Finding a crystal with the required effective hole mass among crystals of space group Pm

The effective hole mass is to be 1.173 mₑ, within 0.060 mₑ, for one of 13 crystals of space group Pm. Candidates are calculated singly with PBEsol, using GPAW 26.7.0.

For reference, earlier calculations provide the minimum direct gap of every candidate:

```json
[
  {"candidate": "Al3Ga2InSb6", "minimum direct gap (eV)": 0.58},
  {"candidate": "Y2Al3B3N8", "minimum direct gap (eV)": 1.30},
  {"candidate": "La8Se3N4O3", "minimum direct gap (eV)": 1.44},
  {"candidate": "Al5InSb6", "minimum direct gap (eV)": 1.05},
  {"candidate": "In6AsP5", "minimum direct gap (eV)": 0.36},
  {"candidate": "Al2GaInSe6", "minimum direct gap (eV)": 0.76},
  {"candidate": "Mg3CdO4", "minimum direct gap (eV)": 1.71},
  {"candidate": "Zr2TiPb3O9", "minimum direct gap (eV)": 2.77},
  {"candidate": "Si5Ge", "minimum direct gap (eV)": 0.53},
  {"candidate": "Cd3HgSeS3", "minimum direct gap (eV)": 0.38},
  {"candidate": "Al5Ga2InSb2As6", "minimum direct gap (eV)": 0.60},
  {"candidate": "Cd6Te3Se2S", "minimum direct gap (eV)": 0.37},
  {"candidate": "ZrSi2GeO8", "minimum direct gap (eV)": 1.29}
]
```

Earlier results suggest that, for crystals of space group Pm, a larger minimum direct gap usually comes with a larger effective hole mass, so we choose accordingly.

First, Al3Ga2InSb6: 0.100 mₑ. The value is too low. Moving to a larger minimum direct gap, Mg3CdO4 (1.71 eV) gives 1.208 mₑ. This crystal therefore meets the requirement, which ends the search.